## Which of the crystals that contain magnesium has the wanted formation energy

Which of 14 crystals that contain magnesium comes to a formation energy of −1.56 eV/atom, within 0.08 eV/atom, is found by calculating the candidates one after another with r2SCAN+rVV10 in the unnamed plane-wave code. Previous calculations have established the volume per atom of every candidate. These values are collected in the following table.

```
candidate,structure,volume per atom (Å³)
Mg2CdHg2Te5,C222,34.15
MgAl2Se4,R-3m,23.96
Mg2ZnO3,Immm,9.37
Mg2ZnCdSe4,P4/mmm,20.60
Sr2MgNb2PbO9,P-3m1,12.81
MgHfN2,I4_1/amd,11.08
MgGeO3,R-3,9.63
MgMn2O8,P-3m1,13.02
Mg3ZnO4,Pm-3m,9.34
MgWO4,P2/c,10.82
Li2MgNb2O7,I4/mmm,11.36
Mg3SeO6,R-3,10.10
MgZnO2,R3m,11.74
MgMnTe2,P-4m2,32.14
```

Among crystals that contain magnesium, a larger volume per atom has mostly gone together with a higher formation energy in earlier results, and the search makes use of this.

The calculation for Mg3ZnO4, the first candidate, gives −2.67 eV/atom. This is too low, so the next candidate should have a larger volume per atom: Mg2ZnCdSe4, with 20.60 Å³. It gives −1.01 eV/atom. To bring the value down toward the target, we take MgMn2O8, with a smaller volume per atom of 13.02 Å³. Its result is −1.51 eV/atom. The calculation for MgMn2O8 gives −1.51 eV/atom, close enough to −1.56 eV/atom, and the search ends after three runs.